## Choosing among films with (11-20) faces to match a set ionisation energy

The question here is which of 8 films with (11-20) faces has an ionisation energy of 4.88 eV, to within 0.04 eV. We calculate the ionisation energy for one candidate at a time with WC in PySCF. Structures were not relaxed in these runs but taken from a prior relaxation with PBEsol. The band gap of each candidate is already known from earlier calculations and is listed below.

| candidate | crystal structure | film | band gap (eV) |
|---|---|---|---|
| CdPbTe2(11-20) | R-3m | 4.4 Å | 0.990 |
| Ge5Te2Se2S(11-20) | R3m | 4.0 Å | 0.791 |
| AlInAsP(11-20) | P3m1 | 8.2 Å | 1.625 |
| Al2SbP(11-20) | R3m | 8.2 Å | 0.838 |
| Al2AsP(11-20) | R3m | 7.9 Å | 1.184 |
| Pb2TeS(11-20) | R-3m | 4.4 Å | 1.421 |
| GeSnTeSe(11-20) | R3m | 8.4 Å | 0.591 |
| AlP(11-20) | wurtzite | 3.9 Å | 2.182 |

Among films with (11-20) faces, a larger band gap has mostly gone with a higher ionisation energy in earlier results. We use this to choose the next candidate.

The search begins with AlInAsP(11-20), giving 5.44 eV. Since the value is too high, a crystal with a smaller band gap comes next. That is CdPbTe2(11-20), at 0.990 eV, and it yields 4.87 eV. This is the crystal in question, found after two runs.